Target: a lattice parameter a of 3.890 Å for Ni7Si2Ge2 (P3m1), within 0.002 Å. Variable: pressure. Method: r2SCAN in VASP. The calculations can be done at 0, 3, 6 and 9 GPa and at no other setting.

Start at 9 GPa. Result: 3.841 Å. Because pressure usually shortens the lattice parameters and the current value is too low, the next setting to try is 6 GPa. This yields 3.856 Å. By a linear estimate the target lies near -0.8 GPa. The nearest setting available is 0 GPa. Result: 3.889 Å. The target was 3.890 Å. This result is within the tolerance, so the search ends.